# Locating a target transverse speed of sound among crystals of two elements

Among 13 crystals of two elements, the one with a transverse speed of sound of 2.656 km/s, within 0.100 km/s, was sought. The transverse speed of sound was calculated for one candidate at a time at the PET-MAD-S 1.6 level with UPET 0.3.1. Values of the mean nearest-neighbour distance are available from earlier calculations for all candidates and are collected in the following table.

```
candidate            mean nearest-neighbour distance (Å)
GaSb (wurtzite)                                     2.66
Zn2Au3 (R-3m)                                       2.72
Al5Pt (I4/mcm)                                      2.59
Zr5Bi4 (P6_3/mcm)                                   2.99
InAu5 (R32)                                         2.94
Si3Ge (C2/m)                                        2.37
LaRh2 (cubic Laves)                                 2.87
ZrOs (CsCl type)                                    2.83
Si7C3 (R3m)                                         1.98
CdSe (zinc blende)                                  2.66
VMo3 (Immm)                                         2.69
ZrCd3 (Cu3Au type)                                  3.10
SiGe (NiAs type)                                    2.61
```

For crystals of two elements, earlier results indicate that the transverse speed of sound is mostly lower when the mean nearest-neighbour distance is larger. This relation was applied in selecting the candidates.

The search was started with Si7C3, giving 5.322 km/s.

The result lay above the target. Accordingly, a candidate with a larger mean nearest-neighbour distance was selected, namely Al5Pt (2.59 Å), which gave 3.328 km/s.

Fitting a straight line to the last two results pointed to a mean nearest-neighbour distance of about 2.80 Å. Next was ZrOs, with 2.83 Å, the nearest available. Result: 2.372 km/s.

According to a linear estimate, the target corresponded to a mean nearest-neighbour distance of about 2.76 Å. The next candidate was Zn2Au3 (2.72 Å), which gave 1.057 km/s.

With Zn2Au3, the result departed from the target despite the rule of thumb, so the mean nearest-neighbour distance is evidently not decisive on its own. The search was then continued. A crystal with a smaller mean nearest-neighbour distance was required, since the result was too low. For SiGe, with 2.61 Å, the calculation yielded 2.633 km/s.

This crystal is therefore the one that was sought, and the search was ended.